Crystals that contain gallium and their formation energies: finding a match

The question is which of 10 crystals that contain gallium has a formation energy of -0.34 eV/atom, within 0.08 eV/atom. We calculate the formation energy with PBE in VASP, one candidate at a time.

Each candidate's volume per atom is already known from earlier calculations, and the table shows them.

| candidate | volume per atom (Å³) |
|---|---|
| GaCuSi (P4/nmm) | 16.29 |
| LiTi2GaO6 (P4/mmm) | 11.38 |
| Ga4Sb3As (Cm) | 28.43 |
| Ga2Au (I4/mcm) | 18.64 |
| YGaPbO4 (I4mm) | 13.73 |
| Ta3Ga2CoC (Fd-3m) | 13.89 |
| Sc2GaInN4 (C2) | 11.54 |
| Tb2TmGa8Ni3 (Immm) | 17.24 |
| Lu4AlGa3O12 (R3) | 11.69 |
| Li3AlGa2O6 (P31m) | 10.89 |

Earlier results for crystals that contain gallium show that those with a larger volume per atom mostly have a higher formation energy. That gives us a way to choose the next candidate.

So we try Sc2GaInN4 first, and the formation energy is -0.81 eV/atom.

The value is below the target, so we move to Ta3Ga2CoC, with its larger volume per atom of 13.89 Å³. It gives -0.50 eV/atom.

The linear estimate says a volume per atom of about 15.10 Å³. The best match left is GaCuSi, with 16.29 Å³, and it comes out at 0.08 eV/atom.

Think of it as an interval on the number line, from 13.89 Å³ to 16.29 Å³. That's where the volume per atom ought to be, given the results and the rule behind the search. Every untried candidate lies outside it. The nearest point we actually reached is Ta3Ga2CoC, at -0.50 eV/atom, so the search ends there.